The pressure is sought at which Li2AgP (P6_3/mmc) has a lattice parameter a of 4.3260 Å, to within 0.0040 Å. The lattice parameter a is calculated with MACE-MPA-0 using MACE 0.3.16. Calculations are available only at the following settings: 0, 1.5, 3 and 4.5 GPa.

Run 1 is made at 3 GPa and gives 4.2954 Å. It is known that pressure usually shortens the lattice parameters. As the value was too low, the search moved to 0 GPa, and the result was 4.3558 Å. From a straight line through the two latest runs, the target lies at about 1.5 GPa. The nearest setting available is 1.5 GPa. It gives 4.3238 Å. This lies within the tolerance of the target value, and the search ends here.